I wanted to find out which of 10 films with (11-20) faces had a surface energy of 0.321 J/m², within 0.050 J/m². The candidates were calculated one at a time with PET-OMAD-S in UPET 0.3.1.

The table below lists the mean nearest-neighbour distance of each candidate, taken from earlier calculations.

\begin{tabular}{lrrr}
\hline
candidate & crystal structure & film & mean nearest-neighbour distance (Å) \\
\hline
CaLiAlF6(11-20) & P312 & 7.5 Å & 1.82 \\
AlBN2(11-20) & P3m1 & 7.1 Å & 1.59 \\
GaAlSb2(11-20) & R3m & 4.4 Å & 2.61 \\
AlGaInAs3(11-20) & P3m1 & 8.2 Å & 2.47 \\
Mg2CdHgTe4(11-20) & P3m1 & 4.6 Å & 2.74 \\
AlIn2Sb3(11-20) & P3m1 & 4.5 Å & 2.71 \\
HfNbCN(11-20) & R3m & 9.5 Å & 2.14 \\
Zr2SN2(11-20) & P6\_3/mmc & 3.6 Å & 2.12 \\
TaMoN2(11-20) & P3m1 & 7.7 Å & 1.97 \\
Ga3SbAs2(11-20) & P3m1 & 6.2 Å & 2.48 \\
\hline
\end{tabular}

Earlier results showed a trend for films with (11-20) faces: those with a larger mean nearest-neighbour distance mostly had a lower surface energy. This guided which candidate was tried.

For the first candidate, Ga3SbAs2(11-20), the surface energy was 0.567 J/m².

The value was too high. The next candidate therefore had a larger mean nearest-neighbour distance: GaAlSb2(11-20), with 2.61 Å, which gave 0.504 J/m².

To bring the value down, a candidate with a larger mean nearest-neighbour distance was needed. The choice was AlIn2Sb3(11-20), at 2.71 Å, and its result was 0.418 J/m².

Since the result was above the target, I moved to a larger mean nearest-neighbour distance and took Mg2CdHgTe4(11-20) (2.74 Å). This gave 0.237 J/m².

In total, four runs were made. Judging from the results and the rule used for the search, the mean nearest-neighbour distance of the wanted crystal was expected to lie between 2.71 Å and 2.74 Å. None of the remaining candidates had a mean nearest-neighbour distance in this range, so the search ended there. The closest value had been 0.237 J/m², obtained for Mg2CdHgTe4(11-20).